We look for the biaxial strain in the (0001) plane that brings the minimum direct gap of MoSe2 (P6_3/mmc) to 2.35 eV, with a tolerance of 0.02 eV. Each run uses PBE0@PBE in GPAW 26.7.0. You start from structures that were already relaxed with PBE+D3(BJ). You can run the calculation only at 0, +1.2, +2.4 and +3.6 %.

You start at 0 % and obtain 2.72 eV. The first value is too high, and the setting behind it already lies at the edge of the range. The remaining candidates all lie on one side, and +1.2 % comes next. It yields 2.59 eV.

A straight line through the two latest points meets the target at roughly +3.4 %. At +3.6 %, the nearest setting, the result is 2.34 eV. This lies within the tolerance, so the search stops.